Among 11 crystals of space group P4/mmm that contain oxygen, which one has a Young's modulus of 225.7 GPa, to within 7.0 GPa? Candidates are calculated one after the other with MACE-MPA-0 in MACE.

The mean nearest-neighbour distance of each candidate is known from earlier calculations and is listed below.

```
candidate      mean nearest-neighbour distance (Å)
LaAl2SbO6                                    2.050
Ba2TiNbO6                                    2.201
BaPbSO2                                      2.487
CaZrAl2O6                                    1.982
Ba3HfPb2O9                                   2.307
ZrGe2SnO6                                    2.205
Ba4HfNb2SnO12                                2.259
Ba3ZrPb2O9                                   2.324
NaLiIn2O2                                    2.232
EuHfSO2                                      2.329
HfAl2GeO6                                    1.979
```

For crystals of space group P4/mmm that contain oxygen, previous results indicate that the Young's modulus is mostly lower where the mean nearest-neighbour distance is larger. The next candidate is chosen on this basis. EuHfSO2 is taken as the first candidate. The calculated Young's modulus is 132.4 GPa. This is too low, so a crystal with a smaller mean nearest-neighbour distance is chosen next: ZrGe2SnO6, with a mean nearest-neighbour distance of 2.205 Å. It gives 155.9 GPa. As the result is too low, a candidate with a smaller mean nearest-neighbour distance is taken next. For CaZrAl2O6 (1.982 Å), the calculation gives 314.5 GPa. A linear estimate from the two most recent results puts the target near a mean nearest-neighbour distance of 2.107 Å. The nearest remaining candidate is LaAl2SbO6 (2.050 Å), which yields 269.5 GPa. This is too high, so a crystal with a larger mean nearest-neighbour distance is chosen next: Ba2TiNbO6, with a mean nearest-neighbour distance of 2.201 Å. It gives 221.7 GPa. This crystal is therefore the one sought, and the search ends after five runs.